This section looks for the pressure that gives SrTe (rock salt) a minimum direct gap of 2.73 eV, within 0.01 eV. All runs use r2SCAN in GPAW 26.7.0. Calculations are available only at 0, 1, 2 and 4 GPa.

A first calculation at 0 GPa yields 2.92 eV. The first run used an extreme setting. Its value was too high. Only settings on one side remain. The next run uses 1 GPa. It gives 2.87 eV. A linear estimate from the last two runs puts the target near 3.8 GPa. The closest setting that can be used is 4 GPa. The run there gives 2.73 eV. The result matches the target of 2.73 eV within the tolerance. No further run is needed.